Locating the biaxial strain in the (001) plane at which FeNi (P4/mmm) reaches a set in-plane stress

For FeNi (P4/mmm), we look for the biaxial strain in the (001) plane at which the in-plane stress equals 1.440 GPa to within 0.300 GPa. Each run uses EAM in LAMMPS. Runs are possible only at -2, -1, +1 and +2 %, so the answer is limited to these settings.

We start at -2 % and obtain -4.423 GPa. Setting +1 % is tried next and gives 1.452 GPa. The choice follows from the last result being too low, since more stretching needs more tensile stress. This is within the tolerance, so the search stops here.